Adjusting biaxial strain in the (0001) plane to reach a target maximum atomic spin moment in VWSe2S2 (P-6m2)

For VWSe2S2 (P-6m2), the biaxial strain in the (0001) plane is varied until the maximum atomic spin moment comes to 0.651 μB within 0.006 μB, with each run calculated by PBE+D3(BJ) in VASP 6.6.1. At present, the calculations can be carried out at -3, -2, -1 and 0 % only.

The search begins at 0 %, which gives 0.772 μB. Starting from an end setting gave a result that is too high. The search therefore proceeds in the one direction left open, to −1 %, where the result is 0.727 μB.

Following a linear estimate from the last two results, the target lies near −2.7 %, so the next run is at −3 %. It gives 0.649 μB. This lies within the tolerance, so the search ends here.